Using PBEsol in VASP 6.6.1, we look for the strain along [0001] under uniaxial stress that brings the density of Cs2PtC2 (P-3m1) to 5.65 g/cm³, with a tolerance of 0.01 g/cm³. The available settings are limited to 0, +1.5, +3 and +4.5 %.

We start at +3 % and get 5.60 g/cm³. Our current value is too low, and stretching a crystal usually lowers its density. The search therefore moves to +1.5 %, which gives 5.65 g/cm³. That is within the tolerance, so the search ends here.